This search looks for the strain along [001] under uniaxial stress that gives CaSe (rock salt) a Debye temperature of 333.36 K. The tolerance is 0.40 K. Each run uses PBEsol in Quantum ESPRESSO 7.5. Only 0, +1, +2 and +3 % can be used. Other settings are not available for runs.

First run: at 0 %, the value is 336.11 K.
No setting lies past the one used first. That first value was too high. The search can therefore move in one direction only. It moves to +1 %, which gives 333.57 K.
The run at +1 % gives 333.57 K. That meets the target of 333.36 K. The search took two runs.